In this section, 14 films with (11-20) faces were searched for one with a maximum atomic spin moment of 1.917 μB to within 0.100 μB. The runs were made one after another with PBEsol in Quantum ESPRESSO. Previous calculations supplied the mean nearest-neighbour distance of all candidates, which are set out in the following table.

```json
[
  {"candidate": "Co2PBr(11-20)", "crystal structure": "P-6m2", "film": "4.8 Å", "mean nearest-neighbour distance (Å)": 2.1878},
  {"candidate": "MnHgSeS(11-20)", "crystal structure": "P3m1", "film": "6.2 Å", "mean nearest-neighbour distance (Å)": 2.3875},
  {"candidate": "FePt(11-20)", "crystal structure": "R-3m", "film": "6.7 Å", "mean nearest-neighbour distance (Å)": 2.5651},
  {"candidate": "CrTe(11-20)", "crystal structure": "NiAs type", "film": "4.0 Å", "mean nearest-neighbour distance (Å)": 2.7120},
  {"candidate": "NiCu(11-20)", "crystal structure": "WC type", "film": "3.7 Å", "mean nearest-neighbour distance (Å)": 2.3555},
  {"candidate": "Ti4AlCoN2(11-20)", "crystal structure": "P-6m2", "film": "5.9 Å", "mean nearest-neighbour distance (Å)": 2.1104},
  {"candidate": "Ni(11-20)", "crystal structure": "hcp", "film": "3.7 Å", "mean nearest-neighbour distance (Å)": 2.3044},
  {"candidate": "FeTe(11-20)", "crystal structure": "NiAs type", "film": "6.0 Å", "mean nearest-neighbour distance (Å)": 2.5269},
  {"candidate": "Sc2V(11-20)", "crystal structure": "P-6m2", "film": "9.4 Å", "mean nearest-neighbour distance (Å)": 2.7726},
  {"candidate": "CoNi(11-20)", "crystal structure": "WC type", "film": "7.4 Å", "mean nearest-neighbour distance (Å)": 2.3710},
  {"candidate": "MnBi(11-20)", "crystal structure": "NiAs type", "film": "8.4 Å", "mean nearest-neighbour distance (Å)": 2.7836},
  {"candidate": "FeCo2(11-20)", "crystal structure": "P-3m1", "film": "3.7 Å", "mean nearest-neighbour distance (Å)": 2.3190},
  {"candidate": "CoPtO2(11-20)", "crystal structure": "R-3m", "film": "7.0 Å", "mean nearest-neighbour distance (Å)": 1.8849},
  {"candidate": "TiCrSb2(11-20)", "crystal structure": "P-3m1", "film": "8.1 Å", "mean nearest-neighbour distance (Å)": 2.6800}
]
```

Earlier results for films with (11-20) faces had shown that those with a larger mean nearest-neighbour distance mostly had a larger maximum atomic spin moment, and this guided the choice.

For Ni(11-20), the first candidate, the maximum atomic spin moment was 0.834 μB. Since the result was too low, the search moved to FePt(11-20), a crystal with a larger mean nearest-neighbour distance of 2.5651 Å. Its value was 3.077 μB. By a linear estimate through the last two results, the target lay at a mean nearest-neighbour distance of about 2.4303 Å. Of those not yet calculated, MnHgSeS(11-20), at 2.3875 Å, came closest. It gave 3.982 μB. The calculation for MnHgSeS(11-20) went against the rule of thumb and led away from the target. Evidently more than the mean nearest-neighbour distance mattered. The search went on. As the value was above the target, NiCu(11-20) was calculated next, having a smaller mean nearest-neighbour distance, 2.3555 Å. It gave 0.654 μB. The result fell short of the target, and a candidate with a larger mean nearest-neighbour distance was chosen, CoNi(11-20) at 2.3710 Å. This gave 1.963 μB. The crystal examined last was accordingly the one being looked for.